The task is to find, among 11 films that contain silicon, one whose ionisation energy equals 7.202 eV to within 0.100 eV. Candidates are calculated one after another with RPBE, using SIESTA 5.4.2. The crystal structures used here had previously been relaxed with PBE.

The following table gives the band gap for every candidate, taken from earlier calculations.

```
candidate        crystal structure             film  band gap (eV)
Si2N2O(110)                 Cmc2_1            9.4 Å            3.6
Si3Ge2Sn(11-20)               P3m1  8.1 Å, H-capped            1.3
SnSiO4(100)                 Pmn2_1            7.5 Å            0.4
ZrSiO4(110)               I4_1/amd            7.1 Å            4.0
SiO2(100)                   C222_1            8.8 Å            2.6
Sc2TiSiO7(010)                  Cm            4.4 Å            3.1
ZnSiN2(11-20)                 P3m1            9.2 Å            1.1
HfSiO4(001)                 I4_1/a            7.9 Å            4.6
SiGe(11-20)                   P3m1  7.9 Å, H-capped            1.4
SiGeN2O(010)                    Cm            6.0 Å            1.8
TiSiC2(11-20)               P6_3mc            8.0 Å            0.9
```

In films that contain silicon, as earlier calculations show, a larger band gap mostly coincides with a higher ionisation energy. The search takes this tendency as its guide.

For ZnSiN2(11-20), the first crystal examined, the result is 4.825 eV. With the value below the target, Si2N2O(110) is chosen for its larger band gap of 3.6 eV. Its result is 6.564 eV. Linear estimation gives a band gap of about 4.5 eV for the target. Among the candidates left, HfSiO4(001) lies nearest at 4.6 eV, and its result is 7.190 eV. The result identifies this crystal as the one sought, which concludes the search.